We look for a crystal among 8 crystals that contain tantalum with a volume per atom of 14.900 Å³, to within 0.100 Å³. Each candidate is calculated separately, using LDA in VASP. The table below lists the mean atomic mass of each candidate, which is already known.

```
candidate         mean atomic mass (u)
TaMnAlRu (F-43m)                 90.98
TaNiGe (P6_3mc)                 104.09
TaNb2N3 (P-6m2)                  68.13
Ta3NbCo8 (P3m1)                  92.27
TaAlN (P4/nmm)                   73.98
TaCoAgRu (Pmmm)                 112.21
TiTaGe2 (P4/mmm)                 93.52
Ta3SiGe2 (P-3m1)                119.37
```

To choose the next candidate, the workflow relies on earlier results for crystals that contain tantalum: in these, a higher mean atomic mass mostly comes with a larger volume per atom.

1. We start with TaMnAlRu, which gives 13.472 Å³.
2. Since the value is too low, we pick TaCoAgRu, whose mean atomic mass is higher at 112.21 u. The calculation gives 13.777 Å³.
3. That is too low, so the next candidate has a higher mean atomic mass: Ta3SiGe2, with 119.37 u. It gives 16.941 Å³.

At this point the search has run out of useful candidates. Based on what we have computed and on the rule we followed, the wanted crystal should have its mean atomic mass somewhere between 112.21 u and 119.37 u. None of the remaining candidates does. The closest we came was TaCoAgRu, with 13.777 Å³.